Question: at which pressure does the shortest interatomic distance of Ru (hcp) reach 2.615 Å, within 0.001 Å? Answered by calculations with LDA in the unnamed code. Available settings for the runs: -2, -1, 0, 0.9, 2.1, 4.5, 9, 15, 22.5 and 30 GPa. No other values can be run.

The first calculation, at 15 GPa, yields 2.584 Å.

With the value too low, 0 GPa is taken next, since pressure usually brings the atoms closer together. Obtained: 2.615 Å. The target was 2.615 Å, and this result is within tolerance. Done.